**TaSiSnC (Pmm2): the biaxial strain in the (001) plane that gives a wanted mean nearest-neighbour distance**

We searched for the biaxial strain in the (001) plane that brings the mean nearest-neighbour distance of TaSiSnC (Pmm2) to 2.1208 Å within 0.0005 Å, using PBEsol in VASP 6.6.1. Runs are available only at -2.4, -1.6, -0.8 and 0 %.

First result: 2.1279 Å, at -0.8 %. So far the result is too high, and stretching a crystal usually moves its atoms apart. The search therefore moves to -1.6 %, with 2.1245 Å. From a straight line through the last two runs, the estimate is -2.47 %. The run at -2.4 %, nearest to it, gives 2.1206 Å. This lies close enough to the target of 2.1208 Å, and the search is complete after three runs.